**Finding the share of Mg replaced by Ca that gives MgSe (zinc blende) a set density**

Find, with r2SCAN in the unnamed plane-wave code, the share of Mg replaced by Ca that gives MgSe (zinc blende) a density of 3.21 g/cm³ within 0.02 g/cm³. Runs can be made at 0, 16.7, 66.7, 83.3 and 100 % only.

The first run, at 83.3 %, gives 2.88 g/cm³. The value falls short of the target. A second run at 16.7 %, to find the direction, gives 3.18 g/cm³. Not far enough yet. Further on, at 0 %, the result is 3.26 g/cm³. Neither 0 % nor 16.7 %, adjacent settings whose results straddle 3.21 g/cm³, is within the tolerance. The nearer result is that of 16.7 %, 3.18 g/cm³, and interpolating between the two gives roughly 10 %.